The question here is which pressure sets the lattice parameter a of AlN (rock salt) to 4.038 Å, within 0.001 Å, and we answer it with PBEsol calculations in the unnamed plane-wave code. Only the settings 0, 1.5, 3 and 6 GPa are open to calculation.

The first run, at 0 GPa, gives 4.045 Å. The value so far is too high. Since pressure usually shortens the lattice parameters, the next run moves to 1.5 GPa, which gives 4.038 Å. The result meets the target within the tolerance, and the search stops after two runs.